Density of InAgO2 (R-3m) as a function of pressure

At which pressure does InAgO2 (R-3m) have a density of 8.00 g/cm³, within 0.04 g/cm³? To be answered by SCAN calculations in VASP. Runs are available only at 0, 4, 8 and 16 GPa.

Initial setting 0 GPa, result 7.19 g/cm³. Because pressure raises the density, a value that is too low calls for a step toward 8 GPa. Run at 8 GPa: 7.62 g/cm³. Estimate by straight line: 15.1 GPa. Next run at 16 GPa: 7.98 g/cm³. This is within the tolerance around the target of 8.00 g/cm³, so the search ends here after three runs.